Target: a minimum direct gap of 2.78 eV (within 0.03 eV) for Na2S (antifluorite). The pressure is varied and each setting is calculated with PBE in ABINIT 10.8.3. The entries for this crystal cover 0, 2, 4 and 8 GPa and no other settings.

Starting at 0 GPa, the run gives 2.40 eV. Because the first run, at the end of the range, gave too low a value, all remaining candidates lie on one side. The next is 2 GPa, with a result of 2.60 eV. A linear estimate through the last two points gives about 3.8 GPa, so the next run is at 4 GPa. It yields 2.77 eV. The result meets the target of 2.78 eV within the tolerance. The search is complete.